Calculations with PET-OMat-S, run in UPET, are used here to find the pressure that brings the density of Al2Au (antifluorite) to 7.73 g/cm³ within 0.02 g/cm³. The calculations can only be run at a fixed set of settings: 0, 1.5, 3 and 6 GPa.

The search opens at 0 GPa, with a result of 7.53 g/cm³. It is well established that pressure raises the density. Given that the current value is too low, 1.5 GPa is the natural next choice, and it yields 7.65 g/cm³.

By a linear estimate from the last two runs, the target lies near 2.5 GPa. The run at 3 GPa, the nearest setting available, gives 7.73 g/cm³. That meets the target within the tolerance, so no further runs are needed.